## Finding the strain along [001] under uniaxial stress at which SnSb (rock salt) has the desired Fermi velocity

For SnSb (rock salt), the strain along [001] under uniaxial stress is sought at which the Fermi velocity equals 13.447 ×10⁵ m/s to within 0.010 ×10⁵ m/s. The calculations use PBEsol in VASP. Runs can be carried out at the following settings only: -1, -0.5, 0, +0.5 and +1 %.

The first run, at 0 %, gives 13.605 ×10⁵ m/s. Since the result lies above the target and the direction is not yet known, a second run is made at -1 %, giving 13.633 ×10⁵ m/s. The direction was wrong, and so the next run is made at +0.5 %. It yields 13.529 ×10⁵ m/s. The change was in the right direction but too small. A run further on, at +1 %, gives 13.440 ×10⁵ m/s. The result lies within the tolerance of the target value, so the search is complete after four runs. By interpolation between the runs, the exact value of 13.447 ×10⁵ m/s corresponds to about +0.961 %.